Finding the share of S replaced by Sb at which PtS2 (CdI2 type) reaches a given lattice parameter a

Search for the share of S replaced by Sb that brings the lattice parameter a of PtS2 (CdI2 type) to 3.59 Å, within 0.01 Å, using r2SCAN+rVV10+SOC calculations in the unnamed code. We are restricted to 0, 2.78, 5.56 and 8.33 %. Any other setting cannot be run.

Starting at 2.78 % gives 3.57 Å. That is below the target. With only one point the direction is unclear, so a second run at 8.33 %, giving 3.61 Å. A straight line through the last two runs reaches the target at about 5.6 %. Nearest available setting is 5.56 %, which gives 3.59 Å. That meets the target of 3.59 Å within tolerance. No further runs needed.